# The density as a selection criterion for crystals of three elements

The task is to find, among 15 crystals of three elements, one with a density of 10.4 g/cm³ ± 0.4 g/cm³. Candidates are calculated one after another with PBE in Quantum ESPRESSO 7.5. The table gives the known mean atomic mass of all candidates.

| candidate | structure | mean atomic mass (u) |
|---|---|---|
| Nb5C2N3 | Immm | 53.1 |
| Al2GaAs3 | P-3m1 | 58.1 |
| W5Si7Ge3 | Fmm2 | 88.9 |
| Al3NiRu | I4mm | 48.1 |
| ZrTaC2 | P2/m | 74.0 |
| ZnBeO2 | I-42d | 26.6 |
| HfSi2O6 | C2 | 36.7 |
| CaSO4 | F-43m | 22.7 |
| MnFePt2 | Pmmm | 125.2 |
| Sr4SeO3 | Pm-3m | 59.7 |
| Ga2PN | R3m | 46.1 |
| NbW2C3 | P-6m2 | 82.8 |
| KPH2 | P2_1/m | 18.0 |
| Zr3HfO8 | Immm | 48.3 |
| SbHF2 | P4/mmm | 40.2 |

Among crystals of three elements, a higher mean atomic mass has mostly gone together with a higher density in earlier results. The search uses this as a guide. Starting with Al3NiRu, the calculated density is 6.0 g/cm³. The value is too low, so the search turns to a higher mean atomic mass: NbW2C3, at 82.8 u, gives 12.6 g/cm³. Assuming a linear relation through the last two results, the target corresponds to a mean atomic mass of about 71.2 u. The remaining candidate closest to this is ZrTaC2, with a mean atomic mass of 74.0 u, and it yields 10.2 g/cm³. The deviation is within the tolerance. The crystal sought has therefore been found after three runs.